We look among 13 crystals that contain barium for one whose density of states near the Fermi level equals 0.260 states/eV per atom to within 0.020 states/eV per atom. Each candidate in turn receives a PW91 calculation in SIESTA. The crystal structures used here come from an earlier relaxation with PBE. We know the mean atomic mass of all candidates in advance, as the table below shows.

```
candidate	mean atomic mass (u)
Ba2TiNbO6 (P4/mmm)	51
Ba2Pd4Bi3P (P4mm)	136
BaCuP (P6_3/mmc)	77
Ba2Pd4Sb3P (P4mm)	110
Ba2TiSnSe6 (Pmm2)	92
Ba2CuSe3 (P-6)	96
Ba2NbRuO6 (P4/mmm)	56
BaPd2As2 (I4/mmm)	100
BaHfTi2O6 (R32)	51
Ba2CuTe3 (P-6)	120
BaAlCdSi2 (P3m1)	67
BaCoCuAs2 (I-4m2)	82
Ba2CuS3 (P-6)	72
```

Among crystals that contain barium, a higher mean atomic mass mostly goes with a higher density of states near the Fermi level, as earlier results show. The search uses this relation to choose its candidates.

1. We begin with Ba2TiNbO6, which gives 0.211 states/eV per atom.
2. The value lies below the target. We therefore choose Ba2NbRuO6, with a higher mean atomic mass of 56 u, and obtain 0.248 states/eV per atom.

This is the crystal the search looks for, and the search ends after two runs.